The question is which of 13 crystals that contain indium has a mean nearest-neighbour distance of 2.92 Å, within 0.02 Å. The mean nearest-neighbour distance is calculated with PBE in VASP 6.6.1, one candidate at a time.

Known values of mean atomic mass for the candidates are as follows.

```
candidate            mean atomic mass (u)
Sc3InC (Pm-3m)                      52.34
In5BAs4P2 (P1)                      78.88
Zr3Ti3In2C2 (P-4m2)                 67.09
InBBi2 (R3m)                       135.90
In2B2SbAsN2 (R3m)                   59.49
AlIn2SbN2 (Imm2)                    67.73
AlGaIn4As6 (C222)                   83.79
YScInN3 (P3m1)                      48.45
GaIn3As4 (P-43m)                    89.23
Al4GaIn2As6P (Cm)                   63.41
Ga2InBiO6 (R3)                      55.92
In7Ag4Sn (P-43m)                   112.83
GaIn5N6 (P3m1)                      60.66
```

Among crystals that contain indium, a higher mean atomic mass mostly goes with a larger mean nearest-neighbour distance, according to earlier results. The search uses this trend to pick the next candidate.

1. Sc3InC comes first and gives 2.47 Å.
2. The next candidate, GaIn3As4, has a higher mean atomic mass of 89.23 u, chosen because the last result was too low. Its result is 2.58 Å.
3. The value is too low, which points to a higher mean atomic mass. The next candidate, In7Ag4Sn at 112.83 u, gives 2.91 Å.

This crystal is the one sought, which ends the search after three runs.